The target is a minimum direct gap of 4.4 eV, within 0.2 eV, among 12 crystals of three elements. We evaluate the candidates singly with r2SCAN in VASP.

The following table lists the mean atomic mass, known beforehand for every candidate.

```
candidate,mean atomic mass (u)
Sr3Ta2O8 (R-3m),57.90
CsClO3 (Pnma),43.27
CuSbS2 (Pnma),62.36
LiTaO3 (R3c),47.18
K2SnCl6 (Fm-3m),45.51
Rb2TeI6 (Fm-3m),117.77
ZrSiO4 (Pmn2_1),30.55
MgCd7Se8 (P3m1),90.18
Si5SnC6 (P31m),27.60
Pb5SeS4 (I4/mmm),124.32
Cs3AuSe (P6_3/mmc),134.93
Ag2PbO2 (C2/c),90.99
```

The choice follows a trend in earlier results for crystals of three elements: a higher mean atomic mass usually comes with a smaller minimum direct gap. Our first calculation, on Pb5SeS4, returns 0.6 eV. Since the value lies below the target, we choose a lower mean atomic mass and calculate CsClO3 (43.27 u), which gives 6.2 eV. A linear estimate from the last two results suggests a mean atomic mass of about 69.32 u. Among those left, CuSbS2 is nearest, at 62.36 u. Its result is 1.0 eV. A linear estimate from the last two results suggests a mean atomic mass of about 49.88 u. Among those left, LiTaO3 is closest with 47.18 u. Its result is 4.3 eV. This crystal is the one the search looks for, so it ends here.